At which biaxial strain in the (0001) plane does GaSe (P6_3mc) have a strain normal to the plane of 0.684 %, within 0.100 %? We answer this question with r2SCAN+D3(BJ)-ATM calculations in the unnamed plane-wave code. We can only run the calculations at -2.4, -1.2, +1.2 and +2.4 %.

We start at +2.4 % and obtain -1.430 %. So far the result is too low. We know that a crystal that is stretched in a plane usually gets thinner across it. This points to -1.2 %, which yields 0.681 %. This meets the target of 0.684 % within the tolerance, and the search finishes after two runs.